Selecting arsenic-doped crystals by their maximum gap near the Fermi level: a worked example

Goal: among 10 arsenic-doped crystals, find one whose maximum gap near the Fermi level is 0.98 eV within 0.08 eV. Method: r2SCAN+D3(BJ) calculations in the unnamed code, one candidate after another.

The table below lists the distance to the site's neighbours for each candidate. These values come from earlier calculations.

```
candidate,crystal structure,defect,mean distance to neighbours (Å)
C,P6_3/mmc,"As-doped, cell of 72 atoms",1.770
BiSb3Te6,P1,"As-doped, cell of 30 atoms",3.015
Bi2Te2S,R-3m,"As-doped, cell of 35 atoms",2.952
WMoSe2S2,P3m1,"As-doped, cell of 48 atoms",2.536
Mo4TeSe4S3,Pm,"As-doped, cell of 24 atoms",2.523
Ga3In3Te4Se2,Cm,"As-doped, cell of 36 atoms",2.543
YN,rock salt,"As-doped, cell of 54 atoms",2.628
WMoSe4,P-6m2,"As-doped, cell of 24 atoms",2.516
Bi3Sb3Te5Se4,P1,"As-doped, cell of 30 atoms",2.804
ZnS,P6_3mc,"As-doped, cell of 36 atoms",2.377
```

To decide which candidate to try, we use what is known about arsenic-doped crystals. Earlier results show that those with a larger distance to the site's neighbours mostly have a smaller maximum gap near the Fermi level. We start with As-doped WMoSe2S2, which gives 0.59 eV. The result is below the target. The next choice is a crystal with a smaller distance to the site's neighbours: As-doped ZnS, at 2.377 Å. It gives 2.30 eV. Linear estimate from the last two results: distance to the site's neighbours about 2.500 Å. The nearest remaining candidate, As-doped WMoSe4 at 2.516 Å, gives 0.63 eV. The search stops after three runs without a result. According to the results so far and the guiding rule, the distance to the site's neighbours of the wanted crystal should lie between 2.377 Å and 2.516 Å. No candidate left untried lies within this interval. The closest value came from As-doped WMoSe4: 0.63 eV.